## Adjusting share of Ga replaced by Al to obtain a given band gap for Ga3In2As5 (C2)

At which share of Ga replaced by Al does the band gap of Ga3In2As5 (C2) reach 0.58 eV, within 0.05 eV? Calculations with TPSS in VASP 6.6.1 are used to answer this. Geometries were taken from an earlier relaxation with PBEsol. Calculations are available at 0, 33.3, 66.7 and 100 % and at no other settings.

We begin at 66.7 %, where the calculation yields 0.92 eV. Because one result cannot indicate the direction, and this one lies above the target, a second point at 0 % is calculated. It comes out at 0.24 eV. According to a straight line through the two most recent results, the target lies at about 33 %. Since the nearest setting available is 33.3 %, the next run is made there and gives 0.59 eV. That is close enough to the target of 0.58 eV, so no further run is needed.